### Determining the biaxial strain in the (0001) plane needed for a given density of NiO2 (P-3m1)

We wish to determine the biaxial strain in the (0001) plane that brings the density of NiO2 (P-3m1) to 5.080 g/cm³, to within 0.006 g/cm³. The calculations are made in UPET with PET-MAD-S 1.6+D3(BJ). The available settings are limited to -1, -0.5, 0, +0.5 and +1 %, and the answer must be sought among these.

A first calculation is made at 0 %. The result is 5.049 g/cm³.
The current value is too low. From physics we expect the following: stretching a crystal usually lowers its density. Following this, we continue with -1 % and obtain 5.108 g/cm³.
A linear estimate from the last two runs places the target near -0.53 %. The closest setting we can use is -0.5 %, and there the result is 5.077 g/cm³.
The value agrees with the target of 5.080 g/cm³ within the tolerance, which concludes the search after three runs.